# Matching a wanted band gap within crystals of four elements

This search goes through 17 crystals of four elements looking for a band gap of 1.66 eV, within 0.20 eV. We run HSE06@PBE in GPAW 26.7.0 on one candidate at a time. The crystal structures were relaxed beforehand with PBE. For guidance we have the mean atomic mass of all candidates, as follows:

| candidate | structure | mean atomic mass (u) |
|---|---|---|
| Mg2CdHgTe4 | Cm | 109 |
| SrCaTeS | R3m | 72 |
| Cs2Pb2Br3Cl3 | Amm2 | 103 |
| CsAu3PCl | P3m1 | 132 |
| Zn2Cd3TeSe4 | Cm | 91 |
| Mg2HfGeO6 | R3 | 40 |
| KHf2BiO6 | Amm2 | 70 |
| Ba2Hf2SO5 | I4/mmm | 74 |
| Ba2Sn3PbO9 | P4/mmm | 65 |
| Zn8Te3SeS4 | P3m1 | 70 |
| BaZrAl2O6 | I-42m | 38 |
| Al3InCd2O8 | R-3m | 39 |
| CaZr2SnO6 | P4/mmm | 44 |
| Ba3Zr2HfO9 | P4/mmm | 61 |
| SrAgHSe | P4/nmm | 69 |
| Mg2Cd3TeSe4 | Cm | 83 |
| RbKCd2F6 | Fm-3m | 46 |

Earlier results for crystals of four elements show that those with a higher mean atomic mass mostly have a smaller band gap. We use this to guide the choice.

The first candidate is SrAgHSe, and it gives 2.09 eV.

That is too high, so we moved to a crystal with a higher mean atomic mass: Ba2Hf2SO5, at 74 u. It gives 3.46 eV.

Contrary to the rule of thumb, Ba2Hf2SO5 took us further from the target. Clearly the mean atomic mass doesn't decide everything, and the search goes on. To bring the value down to the target, we chose a crystal with a higher mean atomic mass, namely Cs2Pb2Br3Cl3 at 103 u. The result is 2.71 eV.

The value is too high, so we went for CsAu3PCl, which has a higher mean atomic mass of 132 u. It gives 1.05 eV.

Too low. Going to a lower mean atomic mass, we tried Mg2CdHgTe4 (109 u) and got 1.61 eV.

So this is the crystal we were looking for, and the search ends after five runs.